Search for the strain along [010] under uniaxial stress at which HfTaMoC3 (C2/c) reaches a given transverse strain

The search looks for the strain along [010] under uniaxial stress that brings the transverse strain of HfTaMoC3 (C2/c) to 0.473 % within 0.050 %, using PBE calculations in VASP. Each run must use one of the following settings: -2, -1, +1 and +2 %.

Starting at +1 %, the result is -0.246 %. The current value is too low. Since a crystal that is stretched in one direction usually shrinks across it, the next run uses -2 %, which gives 0.490 %. The tolerance is met, which completes the search after two runs.